Among 14 crystals of space group Pm-3m that contain nitrogen I want to find one with a maximum zone-centre phonon frequency without LO shift of 363 cm⁻¹, within 8 cm⁻¹. The maximum zone-centre phonon frequency without LO shift is computed with MACE-MPA-0 in MACE for one candidate after another.

Here is the bulk modulus of each candidate, as found in earlier calculations.

```
candidate  bulk modulus (GPa)
Cr4CN3                 214.82
Sr3PN                   40.29
Sc3GaN                 114.81
Sc4C3N                 154.50
Ca3PN                   69.21
ZnFe3N                 165.31
Nb3AlN4                315.07
ZnCo3N                 219.30
TiNb3N4                303.10
HfIn3N4                160.29
TiFe3N                 207.13
VFe3N                  201.93
Y3InN                   83.93
Fe3ReN                 194.47
```

I rely on a pattern seen earlier for crystals of space group Pm-3m that contain nitrogen: those with a higher bulk modulus mostly show a higher maximum zone-centre phonon frequency without LO shift.

For Sr3PN, the first candidate, I find 202 cm⁻¹. The value falls short, so I look for a higher bulk modulus and pick Fe3ReN, at 194.47 GPa. Its result is 443 cm⁻¹. A straight line through the last two results puts the target at a bulk modulus of about 143.29 GPa. Of the crystals left, Sc4C3N comes nearest, at 154.50 GPa, and it gives 503 cm⁻¹. Contrary to what the rule of thumb suggests, Sc4C3N is further from the target than before. The bulk modulus alone does not settle the matter, so I go on. Since the value lies above the target, I choose a crystal with a lower bulk modulus. This is Ca3PN (69.21 GPa), which gives 363 cm⁻¹. The result lies within the tolerance of the target, which makes this the crystal I wanted.